This section finds the biaxial strain in the (0001) plane that gives MnS (R-3m) a band gap of 0.369 eV, within 0.030 eV. All runs used LDA as implemented in CP2K 2026.2. All structures were first relaxed with PBEsol. Only -3.6, -2.4, -1.2 and 0 % are available as settings for the runs.

A first calculation at 0 % yields 0.542 eV. The result of the first run was too high. That run used a setting at the end of the range, so only one side was left to search. With -1.2 %, the value was 0.424 eV.

The step was in the right direction but too short. A run at -2.4 % gives 0.296 eV. No setting met the tolerance. The target of 0.369 eV lies between the results for -2.4 % and -1.2 %, which are neighbouring settings, but neither result is close enough. The closest is -1.2 %, with 0.424 eV. A straight line between the two results reaches the target at about -1.7 %.